The aim is to find the thickness of a film with (100) faces that brings the surface energy of ZnAlNO (Pca2_1) to 1.488 J/m², within 0.001 J/m². Each run is a MACE-MPA-0 calculation in MACE. For reference, the available settings are 5.5, 8.2, 11 and 13.7 Å, and no others.

We begin at 5.5 Å, which gives 1.252 J/m². Since the first run already used the outermost setting and fell short, only one side of the range is left to try. With 8.2 Å, the value comes out at 1.469 J/m². The last step went the right way but not far enough, so the next run is at 11 Å, further on. It gives 1.486 J/m². Since the change was in the right direction but too small, we continue to 13.7 Å, which yields 1.488 J/m². This lies within the tolerance, so the search ends after four runs.